**Looking for the right formation energy among crystals that contain tin**

Out of 14 crystals that contain tin, which one has a formation energy of -2.632 eV/atom, within 0.100 eV/atom? We calculate formation energy one candidate at a time with MACE-MPA-0 in MACE 0.3.16. Here is the mean nearest-neighbour distance of each candidate, from earlier calculations:

```
candidate     structure  mean nearest-neighbour distance (Å)
NiCuPd4Sn2         Pmmm                               2.7281
Ti2SnO6            C222                               1.8338
InPtSn             Pmmn                               2.7989
Ti2GeSnO8           P-1                               1.9496
SrMgZrSnO6          I-4                               2.1479
NaSn3        Cu3Au type                               3.3496
Zn4Ge3SnO12          Cm                               1.8360
HfZn4SnO8          P2/m                               1.9840
CoNi3Cu2Sn2          Pm                               2.5926
Ni2AgSn            Pmm2                               2.6804
MgSnP            P4/nmm                               2.5730
ZnSnN2             P3m1                               2.0714
Sn2TeS               Pm                               2.7621
BaCaSn2O6          P4mm                               2.1830
```

In crystals that contain tin, the trend from earlier results is that the formation energy is mostly higher where the mean nearest-neighbour distance is larger. We'll let that guide the choice.

First up is NiCuPd4Sn2: -0.366 eV/atom.

Too high. Next is Ti2SnO6, whose mean nearest-neighbour distance is smaller at 1.8338 Å, and it gives -2.602 eV/atom.

That matches the target of -2.632 eV/atom within the tolerance, so this crystal is the one we wanted.